I search for the strain along [001] under uniaxial stress at which the transverse strain of Ti2Al5Ag (P2) comes to 0.64 %, accepting a deviation of 0.06 %. Each run is a PBEsol calculation in VASP. For the calculations, I am limited to -2, -1, +1 and +2 %.

I start at +1 %, which gives -0.29 %. So far the value is too low. From physics, a crystal that is stretched in one direction usually shrinks across it. I therefore continue with -2 %, and the result is 0.63 %. That is close enough to the target of 0.64 %, and I stop.